At what biaxial strain in the (10-10) plane does the density of ScAl2InN4 (P3m1) come to 4.27 g/cm³, within 0.01 g/cm³? The runs below, done with SevenNet-l3i5 in SevenNet, answer this. Keep in mind that we can run it at -1, 0, +1 and +2 %, and at no other setting.

Starting at +2 %, the result was 4.23 g/cm³. Up to now the value is too low. It is known that stretching a crystal usually lowers its density. Following that, the search moves on to 0 %, where the result is 4.33 g/cm³. Going by a straight line through the last two points, the target should be reached near +1.2 %. The nearest available setting, +1 %, gave 4.28 g/cm³. This result is close enough to 4.27 g/cm³, so no further runs are needed. The search took three runs in total.

The runs described so far are listed below in the order they were made.

```
strain (%)	density (g/cm³)
2	4.23
0	4.33
1	4.28
```